To find the strain along [110] under uniaxial stress at which CuBSe2 (I-42d) had a band gap of 1.775 eV, within 0.010 eV, a series of r2SCAN calculations was run in the unnamed plane-wave code. Runs could be performed only at -3, -1.5, 0, +1.5 and +3 %.

Starting at -3 %, the first result was 1.815 eV. At the outermost setting the value was too high. This left the settings on one side only, and of these 0 % was taken next. It gave 1.715 eV. Drawing a straight line through the last two results placed the target near -1.8 %. The closest setting available was -1.5 %, and it gave 1.772 eV. The search was therefore finished, having reached 1.775 eV within the tolerance.